Using GPAW 26.7.0 and HSE06@PBE, a series of runs was performed on Si (diamond) to locate the thickness of a hydrogen-capped film with (001) faces at which its ionisation energy equals 5.81 eV within 0.02 eV. The crystal structures used here had previously been relaxed with PBEsol. Results can be obtained at 5.4, 6.8, 8.2 and 9.5 Å, but not at intermediate or further settings.

The first run, at 6.8 Å, gives 5.70 eV.

As the value falls short of the target and the direction is not yet known, the next run is placed at 5.4 Å. It gives 5.80 eV.

This value meets the target within the tolerance, and the search is therefore complete.